Which of the crystals that contain beryllium reaches the wanted minimum direct gap

Among 8 crystals that contain beryllium, the aim is to find a crystal with a minimum direct gap of 4.2 eV, within 0.1 eV. Each candidate is calculated in turn, using PBE+D3(BJ) in GPAW. The structures used here were relaxed beforehand with r2SCAN, a separate method from the one used for the properties. The mean atomic mass of every candidate is already known and is listed in the table below.

| candidate | structure | mean atomic mass (u) |
|---|---|---|
| BeSe | zinc blende | 43.99 |
| BeF2 | P6_222 | 15.67 |
| ZnBe2F6 | C222 | 21.93 |
| BeO | P4_2/mnm | 12.51 |
| ZnBe2Br6 | C222 | 62.54 |
| ZnBeHgTe3 | Cm | 109.63 |
| ZnBe2H6 | C222 | 9.94 |
| ZnBe2Cl6 | C222 | 32.90 |

Since, among crystals that contain beryllium, the minimum direct gap has mostly been smaller where the mean atomic mass is higher, the workflow takes this into account when choosing the next candidate.

Beginning with ZnBe2H6, the workflow obtains a minimum direct gap of 5.6 eV. Since the result lies above the target, a crystal with a higher mean atomic mass is taken next: ZnBe2F6, at 21.93 u, which gives 6.0 eV. The result for ZnBe2F6 moved away from the target, against the rule of thumb, which shows that mean atomic mass is not all that matters. The search continues. With the last result too high, BeSe is chosen next for its higher mean atomic mass of 43.99 u. Its calculation gives 4.2 eV. The result matches the target of 4.2 eV within the tolerance, so the search stops with this crystal.